# The pressure of NbAs (rock salt) as a function of volume per atom: locating the target

For NbAs (rock salt), we are looking for the volume per atom that gives a pressure of 7.7 GPa within 0.7 GPa. Each run is a PBEsol calculation in VASP. Only 16.974, 17.328, 17.711, 18.035, 18.353 and 18.389 Å³ are open to us as settings for the runs.

We started at 18.389 Å³ and got -5.6 GPa. Our current value is too low, and a smaller volume means a higher pressure. That tells us which side to search, so the next setting was 18.353 Å³, giving -5.2 GPa. Drawing a straight line through the last two results puts the target near 17.192 Å³. We ran the closest available setting, 17.328 Å³, and got 3.6 GPa. The linear estimate from the two most recent runs is about 16.850 Å³, so we went to the nearest available setting, 16.974 Å³. That gives 7.4 GPa. This is close enough to the target of 7.7 GPa, and we stop after four runs.

The table below lists every run described above, in the order in which it was done.

| volume per atom (Å³) | pressure (GPa) |
|---|---|
| 18.389 | -5.6 |
| 18.353 | -5.2 |
| 17.328 | 3.6 |
| 16.974 | 7.4 |